Which of 9 crystals with the fluorite structure has a product of resistivity and mean free path of 5.797 ×10⁻¹⁶ Ω m², within 0.300 ×10⁻¹⁶ Ω m²? To find out, the product of resistivity and mean free path is calculated with PBE in VASP 6.6.1 for one candidate at a time.

As a starting point, the volume per atom of each candidate is taken from earlier calculations and shown in the table.

```
candidate  volume per atom (Å³)
LiGa2                      17.9
ScH2                        9.1
VH2                         6.2
TiH2                        7.2
PtSn2                      23.4
CoSi2                      12.8
NiSi2                      13.5
MoH2                        7.2
CrH2                        5.8
```

Previous results for crystals with the fluorite structure indicate that a larger volume per atom mostly comes with a larger product of resistivity and mean free path. Candidates are chosen with this in mind. The search starts with LiGa2. Its product of resistivity and mean free path is 7.310 ×10⁻¹⁶ Ω m². Being too high, the value points to a smaller volume per atom. Accordingly, NiSi2 (13.5 Å³) is calculated next, giving 12.360 ×10⁻¹⁶ Ω m². With NiSi2, the result departs from the target rather than approaching it. This shows that the volume per atom is not all that matters, and the search continues. Since the value exceeds the target, the search moves to CrH2, whose volume per atom of 5.8 Å³ is smaller. Its result is 5.991 ×10⁻¹⁶ Ω m². That matches the target of 5.797 ×10⁻¹⁶ Ω m² within the tolerance, so this is the crystal that was looked for.